### Finding a crystal with a given ionisation energy among films with (001) faces

Using VASP 6.6.1 with PBEsol, we calculate the ionisation energy of 11 films with (001) faces one at a time, until one reaches 4.7 eV within 0.1 eV. All crystal structures used here come from an earlier relaxation with PBE.

Known values of the band gap, taken from earlier calculations, are given for all candidates in the table.

| candidate | crystal structure | film | band gap (eV) |
|---|---|---|---|
| NaBiO2(001) | C2/c | 9.6 Å | 1.9 |
| MgTi2O5(001) | Cmcm | 10.1 Å | 2.1 |
| HfTiO4(001) | P2/c | 10.2 Å | 2.8 |
| MgGeO3(001) | C2/c | 10.3 Å | 2.0 |
| YNbO4(001) | P2/c | 10.6 Å | 3.5 |
| AlPO4(001) | P2_1 | 9.0 Å | 3.7 |
| TaNO(001) | P2_1/c | 10.3 Å | 1.8 |
| KBr(001) | rock salt | 13.4 Å | 4.1 |
| SiGeO4(001) | P2_1/c | 4.7 Å | 4.0 |
| HfO2(001) | P2_1/c | 10.5 Å | 4.2 |
| GeTe(001) | Pnma | 4.3 Å | 0.6 |

Among films with (001) faces, a larger band gap has mostly gone with a higher ionisation energy in earlier results, and the search uses this as a guide.

First up is MgGeO3(001): 6.7 eV. With the result too high, we turn to GeTe(001), which has a smaller band gap (0.6 eV). Result: 4.6 eV. This crystal is the one sought, so the search ends after two runs.